Among 10 crystals of space group P-6m2, we searched for one with a density of 8.719 g/cm³ to within 0.400 g/cm³. Each candidate was calculated in turn with MACE-MPA-0 as implemented in MACE. The table below gives the known mean atomic mass for each candidate.

| candidate | mean atomic mass (u) |
|---|---|
| CoRe6Mo | 159 |
| Ca2SeS | 48 |
| MgSc2PbO6 | 42 |
| WMo2N3 | 70 |
| Co4SnP | 64 |
| Co2Ru4WMo | 100 |
| RhRu3 | 102 |
| Mg2Cd2AgAu | 96 |
| SrPt2PbO6 | 78 |
| NaSr2AsCl2 | 57 |

Earlier results for crystals of space group P-6m2 show that those with a higher mean atomic mass mostly have a higher density. This trend guides the choice of candidates. For the first candidate, Co2Ru4WMo, the density came out as 12.178 g/cm³. The last result exceeded the target. We therefore moved to a lower mean atomic mass and calculated SrPt2PbO6 (78 u), obtaining 8.777 g/cm³. It is therefore the crystal that was looked for. The search required two runs.